Target: a maximum zone-centre phonon frequency without LO shift of 612.6 cm⁻¹, within 20.0 cm⁻¹, among 15 crystals that contain fluorine. Candidates are run one by one with PBEsol in the unnamed plane-wave code. The table lists the mean nearest-neighbour distance of every candidate, taken from earlier calculations.

\begin{tabular}{lr}
\hline
candidate & mean nearest-neighbour distance (Å) \\
\hline
CdPtF6 (R-3) & 1.98 \\
NaF (rock salt) & 2.31 \\
RbAsF6 (R-3) & 1.91 \\
Na3CrF6 (P-31c) & 2.02 \\
MnZnF6 (Fm-3m) & 1.83 \\
PbClF (P4/nmm) & 2.70 \\
Cs2PtI3F3 (Fmm2) & 2.47 \\
CaCdBiF (P4/nmm) & 2.69 \\
KYF4 (R-3m) & 2.29 \\
Ta2F (Fmmm) & 2.06 \\
Cu2IF (P3m1) & 2.22 \\
Cs2PtH3F3 (Fmm2) & 2.06 \\
MgMnF6 (Fm-3m) & 1.82 \\
La2SeNF (C2/m) & 2.51 \\
ThRb2F6 (P-62m) & 2.43 \\
\hline
\end{tabular}

Earlier results for crystals that contain fluorine show that those with a larger mean nearest-neighbour distance mostly have a lower maximum zone-centre phonon frequency without LO shift. This guides the choice here.

Calculated first, KYF4 has a maximum zone-centre phonon frequency without LO shift of 448.1 cm⁻¹. The result falls short, so the search moves to a smaller mean nearest-neighbour distance: Cu2IF (2.22 Å) yields 371.1 cm⁻¹. For Cu2IF, the result moved away from the target. Mean nearest-neighbour distance does not tell the whole story, so the search continues. To bring the value up, Ta2F follows, whose mean nearest-neighbour distance of 2.06 Å is smaller. Result: 444.6 cm⁻¹. Too low. Next comes CdPtF6, with a smaller mean nearest-neighbour distance of 1.98 Å, giving 599.6 cm⁻¹. That matches the target of 612.6 cm⁻¹, so this is the crystal sought. The search ends after four runs.